**Solving for the share of As replaced by P at which AlInBiAs (R3m) reaches a target transverse speed of sound**

The target is a transverse speed of sound of 2.08 km/s for AlInBiAs (R3m), within 0.01 km/s. The setting to vary is the share of As replaced by P. Each run uses PBE in the unnamed plane-wave code. We can run the calculation at 0, 33.3, 66.7 and 100 %, and at no other setting.

The search begins at 100 %. This gives 2.12 km/s. An extreme setting was tried first. The value there is too high. Only one direction is left open. Setting 33.3 % is run next. It yields 2.04 km/s. A straight line through the last two runs reaches the target at about 67 %. The nearest available setting is 66.7 %. It gives 2.08 km/s. This is within the tolerance. The search ends.